**Which strain along [010] under uniaxial stress brings the density of CuRh (Pmma) to a set value**

For CuRh (Pmma), the density is to be brought to 10.373 g/cm³, within 0.006 g/cm³, by choosing the strain along [010] under uniaxial stress. Calculations with PBE in VASP at different settings settle the question. Calculations are available only at -2.4, -1.2, 0, +1.2 and +2.4 %, so the answer has to be chosen from among these settings.

The search opens with a run at 0 %, which gives 10.403 g/cm³.

The result up to now is too high. It is known that stretching a crystal usually lowers its density, so the setting should be changed in that sense, and we therefore try +1.2 %, obtaining 10.375 g/cm³. This meets the target of 10.373 g/cm³ within the tolerance, which ends the search.